**Searching among crystals that contain indium for a target maximum zone-centre phonon frequency without LO shift**

Among 10 crystals that contain indium, we look for a maximum zone-centre phonon frequency without LO shift of 386.9 cm⁻¹, allowing a tolerance of 10.0 cm⁻¹. The maximum zone-centre phonon frequency without LO shift is computed with MACE-MPA-0 in MACE, one candidate at a time. For all candidates, the mean atomic mass is known in advance, as given in the following table.

| candidate | structure | mean atomic mass (u) |
|---|---|---|
| AlIn4Sb2As3 | R3m | 95 |
| Ga2In4As3P3 | Cm | 76 |
| In3Ag5O4 | C2/m | 79 |
| In4Te2SeS | Pm | 103 |
| Li7InO4 | Pmmm | 19 |
| In2AuSb2 | Aea2 | 134 |
| AlIn5P6 | P-4m2 | 66 |
| LuIn3O6 | Cm | 62 |
| Al2GaInSb4 | Cm | 91 |
| TiAlIn2SbAs3 | Cm | 81 |

Earlier results for crystals that contain indium show that those with a higher mean atomic mass mostly have a lower maximum zone-centre phonon frequency without LO shift. This tendency guides the choice among the candidates.

For Ga2In4As3P3, the first candidate, the maximum zone-centre phonon frequency without LO shift comes out as 333.8 cm⁻¹.

The value falls short of the target, so we turn to a lower mean atomic mass and calculate AlIn5P6 (66 u), which yields 385.7 cm⁻¹.

With 385.7 cm⁻¹, AlIn5P6 meets the target, so two runs were needed in total.